In this protocol the share of In replaced by Ga is varied until the shear modulus of ScIn3O6 (R3), calculated with PBE in Quantum ESPRESSO 7.5, matches 69 GPa within 1 GPa. The setup permits computations at 0, 33.3, 66.7 and 100 %, and no further settings are included in the series.

The first run, at 100 %, gives 78 GPa. The extreme setting used in the first run produced a value that was too high, which leaves only one side of the range open. The run with 33.3 % follows and gives 66 GPa. The results at 33.3 % and 100 % lie on opposite sides of the target. We therefore try 66.7 %, in between, and obtain 69 GPa. The target of 69 GPa is thus met within the tolerance, which concludes the search.

The complete sequence of runs, from the first to the last, is given in the following table.

\begin{tabular}{lr}
\hline
share replaced (\%) & shear modulus (GPa) \\
\hline
100 & 78 \\
33.3 & 66 \\
66.7 & 69 \\
\hline
\end{tabular}